Here we search for the biaxial strain in the (010) plane that gives LaZn2 (Imma) a strain normal to the plane of 1.228 %, to within 0.100 %. The calculations are done with PBEsol, using SIESTA. We cannot choose any setting we like here. The only ones we can run are -1.5, -0.75, +0.75 and +1.5 %.

Our first calculation is at −0.75 %, and the result is 0.654 %. The value so far is too low. We know that a crystal that is stretched in a plane usually gets thinner across it, so the next setting should lie on the side this points to. We try −1.5 %, which gives 1.284 %. This is within the tolerance, so we stop. In total the search needed two runs.